### Reaching a wanted strain normal to the plane in Ge3Sn (R3m): a scan of the biaxial strain in the (0001) plane

Using GFN1-xTB in tblite, we search for the biaxial strain in the (0001) plane that gives Ge3Sn (R3m) a strain normal to the plane of −0.7 %, within 0.1 %. The choice is limited to -1, -0.5, +0.5 and +1 %, because runs were possible only at these settings.

The search begins at +0.5 %, and the result there is −0.4 %. Up to this point the value was too high. It is known that a crystal that is stretched in a plane usually gets thinner across it, so the search moved to +1 % and obtained −0.7 %. The result lies close enough to −0.7 % to count as a match, and the search stopped here.